For LiGaS2 (R3m), the share of S replaced by Se is sought at which the density comes to 4.25 g/cm³, with a tolerance of 0.06 g/cm³. The runs are PET-OMAD-S calculations performed in UPET. Only the settings 0, 25, 50, 75 and 100 % are accessible to the calculations.

The first run, at 75 %, gives 3.98 g/cm³. The first result lies below the target, but the direction in which to proceed cannot be inferred from one run. At 50 %, the value is 3.67 g/cm³.

The straight line through the two most recent results meets the target at roughly 97 %. At 100 %, the nearest setting that can be used, the calculation gives 4.25 g/cm³. The result is within the tolerance, so the search is complete after three runs.